At which pressure does the mean nearest-neighbour distance of LiCdH2 (P4/mmm) reach 2.0047 Å, within 0.0050 Å? I answer this with r2SCAN calculations in VASP 6.6.1. My calculations cover 0, 2.5, 5 and 10 GPa and nothing else.

My first run is at 0 GPa and yields 2.1028 Å. The last result was too high. Since pressure usually brings the atoms closer together, the target lies toward 2.5 GPa, and that run gave 2.0718 Å. A straight line through the last two runs reaches the target at about 7.9 GPa. The nearest available setting is 10 GPa, which gives 2.0059 Å. This falls within the tolerance, so I ended the search.